For Ba2TiTaO6 (Fm-3m), the pressure is sought at which the density amounts to 7.759 g/cm³, with a tolerance of 0.009 g/cm³. Calculations with PBEsol in SIESTA serve to find it. The settings open to calculation are restricted to 0, 1.5, 3 and 4.5 GPa.

The search is begun at 0 GPa, where 7.584 g/cm³ is obtained. The value obtained so far is too low. Since pressure raises the density, the next run is made at 3 GPa, which gives 7.707 g/cm³. A linear estimate from the last two runs places the target at about 4.3 GPa. The run is therefore made at 4.5 GPa, the nearest available setting, and yields 7.763 g/cm³. This is within the tolerance, and the search ends.